The minimum optical phonon frequency of YScAlN3 (P3m1) should come to 147.1 cm⁻¹, within 0.9 cm⁻¹. The question is which strain along [0001] under uniaxial stress achieves this, and PBEsol calculations in VASP 6.6.1 settle it. Runs were possible at a fixed set of values, namely -2, -1, 0, +1 and +2 %.

A first run at −1 % returns 151.2 cm⁻¹.

The result lies above the target. A second run, at 0 %, is needed to find the direction. It yields 146.6 cm⁻¹. The value falls within the tolerance. With two runs, the search is complete.